### Screening crystals that contain silicon by density

Question: which of 16 crystals that contain silicon has a density of 3.1 g/cm³, within 0.2 g/cm³? We calculate the density with r2SCAN in the unnamed plane-wave code, one candidate at a time. The table lists the known mean atomic mass of each candidate.

```
candidate	structure	mean atomic mass (u)
CrSiTe3	R-3	92.6
Si5CN8	Pm	18.9
TiSi2	cubic Laves	34.7
RuSi	P2_13	64.6
Ga2Si3	P-3m1	44.7
SiSe2	Ibam	62.0
SiC	R-3m	20.0
SiO2	Pmma	20.0
SiSn2	P-3m1	88.5
Ti5Si	R32	44.6
SiGe2	P-3m1	57.8
Hf2Si	antifluorite	128.4
SiGe5	P3m1	65.2
MnSi	P2_13	41.5
Zr3Si	P6_3/mmc	75.4
Fe2Si	P-3m1	46.6
```

Among crystals that contain silicon, a higher mean atomic mass has mostly gone with a higher density in earlier results, so the search uses that. The first run, for SiGe5, gives 4.9 g/cm³. Above target. Next is Ti5Si, with a lower mean atomic mass of 44.6 u. Result: 4.6 g/cm³. Too high. So next a crystal with a lower mean atomic mass: SiC, whose mean atomic mass is 20.0 u. It gives 3.0 g/cm³. So this is the crystal we were looking for.